Among 15 crystals that contain arsenic, the task is to identify a crystal whose effective electron mass equals 0.338 mₑ within 0.010 mₑ. Each candidate in turn is calculated with LDA in SIESTA. Earlier calculations give the minimum direct gap for each candidate, as shown in the following table.

| candidate | minimum direct gap (eV) |
|---|---|
| Al3Ga2AsP4 (R3m) | 1.61 |
| GaAl3As4 (P-43m) | 1.28 |
| BaLiAs (P-6m2) | 0.56 |
| AlB7As8 (Imm2) | 0.69 |
| Nb2SbAsO8 (P1) | 1.85 |
| Ga4InAsP4 (R3m) | 0.85 |
| Al5As3P2 (R3m) | 2.21 |
| Mg6As3P (R-3m) | 0.67 |
| Al4AsP3 (P3m1) | 2.01 |
| Ga2In3AsP4 (R3m) | 0.53 |
| Al3GaSb3As (Cm) | 0.47 |
| SrCaAsI (Pmm2) | 1.06 |
| Al4As3P (Amm2) | 1.34 |
| CdSiAs2 (I-42d) | 0.69 |
| AlGaSbAs (P3m1) | 0.35 |

Among crystals that contain arsenic, earlier results show that those with a larger minimum direct gap mostly also have a larger effective electron mass. This trend guided the choice of candidates.

The first candidate is Al4As3P, and its effective electron mass comes out as 0.296 mₑ.

As this is below the target, the next candidate is Al3Ga2AsP4, whose minimum direct gap of 1.61 eV is larger. Its calculation yields 0.331 mₑ.

This crystal is therefore the one that was sought, found after two runs.